**Screening crystals that contain tantalum for a target electronic permittivity**

The target is an electronic permittivity of 3.3, within 0.3. There are 8 crystals that contain tantalum to choose from. Each is calculated in turn with PBEsol in VASP.

The table below shows the band gap for each candidate. The values come from earlier calculations.

| candidate | band gap (eV) |
|---|---|
| Ba2TaGaO6 (Fm-3m) | 3.942 |
| TaIrGe (half-Heusler) | 0.910 |
| LuTaO4 (I4_1/amd) | 4.232 |
| LiTaSe2 (P6_3/mmc) | 0.631 |
| K2TaNbO6 (I4mm) | 1.780 |
| Li3TaO4 (Pmn2_1) | 5.188 |
| LiTaO3 (P4/mbm) | 2.352 |
| BaLi2Ta2O7 (I4/mmm) | 2.150 |

Among crystals that contain tantalum, a larger band gap mostly goes with a lower electronic permittivity. This follows from earlier results and guides the search. Ba2TaGaO6 is the first candidate. It gives 4.9. The value exceeds the target. LuTaO4, whose band gap is larger at 4.232 eV, is calculated next. It gives 4.0. This is too high, so the next candidate has a larger band gap: Li3TaO4, with 5.188 eV. It gives 3.2. This crystal meets the target. The search took three runs.